The aim is the biaxial strain in the (001) plane giving ZrHfNbN3 (Imm2) a volume per atom of 11.44 Å³, within 0.02 Å³, found by PBE calculations in VASP. Results are available solely for -0.8, 0, +0.8 and +1.6 %.

The first run, at 0 %, gives 11.54 Å³. It is known that stretching a crystal usually gives it more volume. As the value obtained so far is too high, -0.8 % is chosen next and yields 11.44 Å³. The target of 11.44 Å³ is thus met within the tolerance.